For GaSb (zinc blende), we seek the biaxial strain in the (001) plane at which the density comes to 5.800 g/cm³ within 0.008 g/cm³, using LDA calculations in SIESTA 5.4.2. Calculations are available only at -2.4, -1.6, -0.8 and 0 %, so the answer must be chosen from these settings.

A first calculation at 0 % yields 5.640 g/cm³. The value so far is too low. Since stretching a crystal usually lowers its density, the next run uses -1.6 %, which gives 5.742 g/cm³. A linear estimate from the last two results puts the target at about -2.51 %, so the run is made at -2.4 %, the closest setting available, and gives 5.796 g/cm³. The result is within the tolerance, which ends the search after three runs.